I search 11 crystals that contain niobium for a formation energy of -2.9868 eV/atom, within 0.0900 eV/atom, calculating each candidate in turn with r2SCAN in VASP. The mean nearest-neighbour distance of each candidate is known from earlier calculations and is listed below.

```
candidate	structure	mean nearest-neighbour distance (Å)
NaLiTaNbSe6	Amm2	2.465
Ta4NbVN6	P3	2.071
Ta2Nb4O15	Cm	1.922
HfNbN2	C2/m	2.190
NbPdSe	P2_13	2.589
TaNbW2S2O6	Cm	2.054
Zr2Hf2TaNbN6	Amm2	2.205
TaNb3P3N	Pm	2.414
Nb2Se5	I4/mmm	2.445
NbRe3Te4S4	R3m	2.499
NbCrO4	Cmcm	1.865
```

For crystals that contain niobium, earlier results link a larger mean nearest-neighbour distance to a higher formation energy in most cases. I pick candidates with this in mind.

I start with Zr2Hf2TaNbN6, which gives -1.7027 eV/atom. The result is above the target. Next is Ta2Nb4O15, with a smaller mean nearest-neighbour distance of 1.922 Å, which gives -2.9528 eV/atom. With this crystal the search is complete after two runs.